Using rev-vdW-DF2 in Quantum ESPRESSO 7.5, I search for the biaxial strain in the (0001) plane that gives BN (P-6m2) a volume per atom of 9.43 Å³, with a tolerance of 0.03 Å³. In this workflow I am limited to the settings 0, +1, +2 and +3 %.

My first run is at 0 % and gives 8.91 Å³. At this point the result was too low. It is known that stretching a crystal usually gives it more volume, so the next run used +1 % and gave 9.09 Å³. Drawing a straight line through the last two points, I expect the target at about +2.9 %. The run at +3 %, the nearest setting, gives 9.45 Å³. This result is close enough to the target of 9.43 Å³, and I end the search after three runs.

Below is the full list of runs described above, from first to last.

```
strain (%)  volume per atom (Å³)
0                           8.91
1                           9.09
3                           9.45
```